Screening crystals of space group C2/m for a target effective hole mass

The goal was to identify which of 11 crystals of space group C2/m has an effective hole mass of 1.382 mₑ to within 0.090 mₑ. For this purpose, the effective hole mass was calculated with PBEsol in VASP, one candidate after another. All calculations were performed on structures that had previously been relaxed with PBE.

The candidates and their band gap, taken from earlier calculations, are summarised in the following table.

```
candidate,band gap (eV)
Lu4ZrSe4O4,0.57
Lu2Si2O7,4.58
NaZr2BiO6,3.22
Sc4InN5,0.68
SiGeSn2O8,1.05
BiSbTe2S,0.39
Sc3GaIn2N6,0.32
Hf2SiGeO8,1.45
Lu4HfSe4O4,0.80
Sc4In3N7,1.35
LiPbIO,2.34
```

Earlier results for crystals of space group C2/m show that those with a larger band gap mostly also have a larger effective hole mass, and this trend guided the choice among the candidates.

The initial calculation, for NaZr2BiO6, gives 1.731 mₑ. This is above the target, so we turned to a crystal with a smaller band gap, namely LiPbIO (2.34 eV), which gives 2.737 mₑ. The value for LiPbIO departs further from the target, against the expected trend, so the band gap evidently does not determine the outcome on its own. We nevertheless continued the search. As the value lies above the target, the search continued with Sc3GaIn2N6, which has a smaller band gap of 0.32 eV and gives 0.608 mₑ. A straight line through the last two results puts the target at a band gap of about 1.05 eV. Of those left, SiGeSn2O8 comes nearest (1.05 eV), and it gives 1.404 mₑ. This candidate is accordingly the crystal in question, which brought the search to an end.